# Finding the biaxial strain in the (001) plane that gives Al2AsP (P-4m2) a wanted volume per atom

The question is which biaxial strain in the (001) plane gives Al2AsP (P-4m2) a volume per atom of 21.70 Å³, to within 0.03 Å³, and it is answered by PBE+D3(BJ) calculations in GPAW. Here the available settings are -1, 0, +1 and +2 %, and results exist for no others.

The search opens with a run at 0 %, which gives 21.52 Å³. The result up to now is too low. It is known that stretching a crystal usually gives it more volume, so the setting should be changed in that sense, and we therefore try +2 %, obtaining 21.91 Å³. Drawing a straight line through the last two results, we expect the target near +0.9 %. We therefore run at +1 %, the closest available setting, and obtain 21.72 Å³. Since this lies within the tolerance of the target value, we stop here, having made three runs in total.